This search goes through 16 films with (110) faces, calculating one surface energy at a time with PET-MAD-S 1.6 in UPET, until one comes within 0.1 J/m² of 1.5 J/m². The table below collects the mean nearest-neighbour distance of the candidates, taken from earlier calculations.

```
candidate      crystal structure    film  mean nearest-neighbour distance (Å)
ReTe2(110)                  Pa-3   9.2 Å                                2.623
InP(110)             zinc blende   6.3 Å                                2.528
LaB5C(110)                  P4mm   5.9 Å                                1.815
LuScP2(110)               P4/mmm  10.9 Å                                2.662
CsTlICl(110)                P4mm   3.5 Å                                3.156
InAu3Sb2(110)             I4/mmm   8.4 Å                                2.769
LiGe2N3(110)              Cmc2_1  14.3 Å                                1.843
SiS2(110)                  I-42d  13.6 Å                                2.097
AuSn(110)              CsCl type  14.8 Å                                2.927
W2MoSi6(110)                Fmmm   3.9 Å                                2.373
HgS(110)             zinc blende   6.2 Å                                2.504
NiCuAgSn(110)              F-43m   4.4 Å                                2.610
AlIn6(110)                  C2/m   9.6 Å                                2.935
LiGaAg2(110)             Heusler   4.4 Å                                2.708
TiNiSi(110)         half-Heusler   5.9 Å                                2.334
Sc3In2N5(110)             I4/mmm   9.2 Å                                2.219
```

In earlier results for films with (110) faces, the mean nearest-neighbour distance and the surface energy mostly move in opposite directions, so a larger mean nearest-neighbour distance points to a lower surface energy. This guides the choice. The first candidate is LaB5C(110), with a surface energy of 2.3 J/m². The value lies above the target. We therefore choose a crystal with a larger mean nearest-neighbour distance, namely Sc3In2N5(110) (2.219 Å), which gives 1.2 J/m². The linear estimate from the last two results is a mean nearest-neighbour distance of about 2.109 Å. The closest remaining candidate is SiS2(110), with 2.097 Å, and it yields 0.7 J/m². The result for SiS2(110) moved away from the target, against the rule of thumb. So the mean nearest-neighbour distance is not all that counts. The search goes on. Since the result is below the target, we look for a smaller mean nearest-neighbour distance. LiGe2N3(110), at 1.843 Å, gives 1.5 J/m². That is close enough to 1.5 J/m², and the search among the crystals is complete.